Using r2SCAN in the unnamed plane-wave code, we search for the biaxial strain in the (0001) plane at which the band gap of Si7GeC8 (R3m) equals 1.65 eV, give or take 0.01 eV. Calculations are available only at -0.8, 0, +0.8 and +1.6 %, so the answer has to be one of these settings.

A first calculation at 0 % yields 1.72 eV. The value is above the target. With only one point we cannot tell the direction, so we try +1.6 % as well, which gives 1.81 eV. The linear estimate from the last two runs is about -1.24 %. The nearest setting we can use is -0.8 %, giving 1.65 eV. This lies within the tolerance, so 1.65 eV counts as reached after three runs in total.